Which of 11 crystals of three elements has a Debye temperature of 165.68 K, to within 30.00 K? We calculate the Debye temperature with PBEsol in VASP, one candidate at a time.

The volume per atom of each candidate is known from earlier calculations and is listed below.

| candidate | volume per atom (Å³) |
|---|---|
| HfMoN2 (P-3m1) | 10.665 |
| WMo2C3 (P-6m2) | 10.224 |
| Hg3PbTe4 (P-43m) | 37.559 |
| ZrNF (half-Heusler) | 11.405 |
| Sr2SiO4 (I4/mmm) | 11.926 |
| MgNi2Sb (Heusler) | 14.168 |
| BaMg2Bi2 (P-3m1) | 33.296 |
| Cs3KI4 (Pm-3m) | 53.381 |
| WSi3C4 (P3m1) | 10.946 |
| HfTi3N2 (Amm2) | 12.799 |
| InAgSe2 (P-4m2) | 27.299 |

Earlier results for crystals of three elements show that those with a larger volume per atom mostly have a lower Debye temperature. We use this to guide the choice.

Our first candidate, Hg3PbTe4, has a Debye temperature of 80.30 K. The result is below the target. We therefore try InAgSe2, with a smaller volume per atom of 27.299 Å³, and obtain 175.49 K. This is the crystal we were looking for, and the search ends here after two runs.